Among 12 crystals of space group R-3m, a crystal with a Debye temperature of 372.7 K within 10.0 K is sought. The Debye temperature is obtained for one candidate after another from SevenNet-0 calculations in SevenNet.

The following table summarises the volume per atom of the candidates, taken from earlier calculations.

| candidate | volume per atom (Å³) |
|---|---|
| Al4AsP3 | 16.7 |
| Nb2SiC | 14.3 |
| Ca2AuBrO2 | 20.7 |
| LuScTe2 | 26.6 |
| In2PTe | 26.0 |
| MnCuTe2 | 21.8 |
| Mg4Zn3O7 | 9.9 |
| Ni3Ir | 12.1 |
| TaV2Co6Ni3 | 11.4 |
| Fe2NiCu | 11.2 |
| Zn2Al3GaO8 | 10.0 |
| NaN3 | 15.3 |

Previous results for crystals of space group R-3m suggest that a larger volume per atom is mostly accompanied by a lower Debye temperature. The next candidate is chosen on this basis.

The initial candidate is Fe2NiCu, which gives 401.4 K.

To lower the result, the next crystal has a larger volume per atom: Ni3Ir, at 12.1 Å³. Its calculation gives 356.6 K.

The result lies below the target, so TaV2Co6Ni3 is taken next because of its smaller volume per atom of 11.4 Å³. It gives 373.8 K.

The search is therefore complete, with this crystal as the result after three runs.